We determine, through calculations with RPBE+D3 in GPAW, the pressure at which the lattice parameter a of Mg (hcp) equals 3.228 Å within 0.009 Å. Runs were possible at 0, 2, 4 and 8 GPa and at no other settings, which limits the question to these points.

A first calculation at 2 GPa gives 3.163 Å.

The value so far was too low. Because pressure usually shortens the lattice parameters, the next run used 0 GPa, which gave 3.223 Å. That is close enough to the target of 3.228 Å, and the search is complete after two runs.